**Which pressure brings K2ZrMoO6 (P4/mmm) to the wanted mean nearest-neighbour distance?**

At which pressure does the mean nearest-neighbour distance of K2ZrMoO6 (P4/mmm) come to 2.122 Å, within 0.002 Å? We run PBE calculations in VASP 6.6.1 to find out. We restrict the search to 0, 2, 4, 6 and 8 GPa, since the setup allows runs at these settings only.

At 0 GPa, the first calculation yields 2.154 Å. The result so far is too high. Since pressure usually brings the atoms closer together, the search moves to 2 GPa, which gives 2.145 Å. The last two runs define a straight line that meets the target at roughly 7.1 GPa. We take 8 GPa, the nearest available setting, and obtain 2.123 Å. This falls within the tolerance, which completes the search in three runs.

The following table collects every run from the steps above in the order we carried them out.

| pressure (GPa) | mean nearest-neighbour distance (Å) |
|---|---|
| 0 | 2.154 |
| 2 | 2.145 |
| 8 | 2.123 |